**A search over biaxial strain in the (001) plane for a chosen volume per atom of HfCo2Si2 (I4/mmm)**

For HfCo2Si2 (I4/mmm), the question was at which biaxial strain in the (001) plane its volume per atom would equal 13.173 Å³, to within 0.030 Å³. Runs with PBEsol in GPAW were made to answer it. Runs could be performed only at -1.6, -0.8, 0, +0.8 and +1.6 %.

The search began at 0 %, which gave 13.068 Å³. The result up to this point had been too low. As stretching a crystal usually gives it more volume, +1.6 % lay on the side that should correct this, and it gave 13.310 Å³. Drawing a straight line through the last two results placed the target near +0.69 %. The closest setting available was +0.8 %, and it gave 13.192 Å³. That value was close enough to 13.173 Å³, and no further runs were made. In total the search took three runs.